I used PBEsol in VASP 6.6.1 to find which of 16 films with (11-20) faces reaches a surface energy of 0.792 J/m². The tolerance was 0.060 J/m², and each run covered one candidate. From earlier calculations we have the mean nearest-neighbour distance for each candidate:

| candidate | crystal structure | film | mean nearest-neighbour distance (Å) |
|---|---|---|---|
| MnTe(11-20) | NiAs type | 4.1 Å | 2.706 |
| ZnSiN2(11-20) | R-3m | 8.5 Å | 1.844 |
| SrCaO2(11-20) | P-6m2 | 3.4 Å | 2.229 |
| MgGeN2(11-20) | R3m | 4.8 Å | 1.838 |
| In3AsP2(11-20) | P3m1 | 4.2 Å | 2.507 |
| LiVO2(11-20) | R-3m | 6.9 Å | 1.911 |
| La2CCl(11-20) | R-3m | 5.7 Å | 2.575 |
| FeTe(11-20) | NiAs type | 4.0 Å | 2.510 |
| Ga4InSbAs4(11-20) | R3m | 6.2 Å | 2.485 |
| CaPbTe2(11-20) | R-3m | 9.0 Å | 3.048 |
| SiSnC(11-20) | P3m1 | 7.3 Å | 2.066 |
| AlGaSbP(11-20) | P3m1 | 16.4 Å | 2.431 |
| Y2MgC2(11-20) | P-6m2 | 5.6 Å | 2.232 |
| NbVC2(11-20) | P-6m2 | 7.6 Å | 1.954 |
| Al4GaP5(11-20) | R3m | 3.9 Å | 2.291 |
| Al3GaSb4(11-20) | R3m | 8.7 Å | 2.654 |

Earlier results for films with (11-20) faces show that those with a larger mean nearest-neighbour distance mostly have a lower surface energy. I used that to choose among the candidates.

1. The search began with In3AsP2(11-20). That gives 0.515 J/m².
2. That is too low. So the next candidate has a smaller mean nearest-neighbour distance: AlGaSbP(11-20), at 2.431 Å. It gives 0.417 J/m².
3. With AlGaSbP(11-20), the rule of thumb failed. Other factors besides mean nearest-neighbour distance matter here. A result below the target was obtained, so Y2MgC2(11-20) was selected, having a smaller mean nearest-neighbour distance of 2.232 Å. The calculation gave 1.342 J/m².
4. A straight line through the last two points suggests a mean nearest-neighbour distance of about 2.350 Å. So I took Al4GaP5(11-20), at 2.291 Å, the closest remaining match. That gives 0.784 J/m².

So this is the crystal that meets 0.792 J/m².